Candidates: 9 films that contain titanium. Target density of states near the Fermi level 0.45 states/eV per atom ± 0.01 states/eV per atom. One calculation per candidate, PBEsol, the unnamed code. Mean nearest-neighbour distance for each candidate, from earlier calculations:

\begin{tabular}{lrrr}
\hline
candidate & crystal structure & film & mean nearest-neighbour distance (Å) \\
\hline
TiFe(110) & – & 8 Å, Fe at the surface & 2.46 \\
TiAl5Ru6(010) & Cmmm & 19.0 Å & 2.57 \\
TiB2(11-20) & P6/mmm & 6.0 Å & 1.91 \\
Ti3Ta2AlC3(11-20) & – & 9 Å, Al at the surface & 2.07 \\
TiMo3N2(010) & Imm2 & 4.2 Å & 2.07 \\
Ti2SeS(11-20) & P-6m2 & 6.6 Å & 2.38 \\
Ti4Al3(0001) & P6\_3/m & 9.0 Å & 2.71 \\
TiSe(11-20) & – & 8 Å, Se at the surface & 2.49 \\
Zr2Ti2VN5(010) & Imm2 & 4.4 Å & 2.09 \\
\hline
\end{tabular}

Previous results for films that contain titanium: larger mean nearest-neighbour distance, mostly higher density of states near the Fermi level. Used to order the candidates. TiSe(11-20) first. Result 0.83 states/eV per atom. Above target. The next candidate, TiB2(11-20), has a smaller mean nearest-neighbour distance of 1.91 Å and returns 0.45 states/eV per atom. This is the crystal sought. Search closed.